Objective: identify which of 9 crystals that contain zinc has a transverse speed of sound of 1.989 km/s, within 0.030 km/s. The transverse speed of sound is calculated for one candidate at a time with Stillinger-Weber in LAMMPS. The following table gives the mean atomic mass of every candidate, which is available in advance.

| candidate | mean atomic mass (u) |
|---|---|
| Zn6Te3Se2S (Pm) | 80.42 |
| Zn2Cd2TeSe2S (P3m1) | 84.15 |
| ZnHgSe2 (P6_3mc) | 105.98 |
| Zn5HgTe6 (Cm) | 107.76 |
| Zn4CdS5 (I-4m2) | 53.42 |
| Zn5CdTe5S (P3m1) | 92.45 |
| Zn3Cd5SeS7 (R3m) | 66.35 |
| Zn5Cd5Te8S2 (Cm) | 98.69 |
| Zn4Cd6Te3SeS6 (P1) | 79.51 |

For crystals that contain zinc, earlier results indicate that mean atomic mass and transverse speed of sound mostly move in opposite directions: a higher mean atomic mass goes with a lower transverse speed of sound. This relation is used to select candidates. Run 1, Zn6Te3Se2S: 2.477 km/s. To lower the result, Zn5HgTe6 is chosen, whose mean atomic mass is higher (107.76 u). Its value is 1.790 km/s. The two most recent results, on a straight line, reach the target at a mean atomic mass of approximately 99.84 u. Calculated next: Zn5Cd5Te8S2 (98.69 u), with 2.012 km/s. The result agrees with the target of 1.989 km/s within the tolerance. This crystal is therefore the one sought, found after three runs.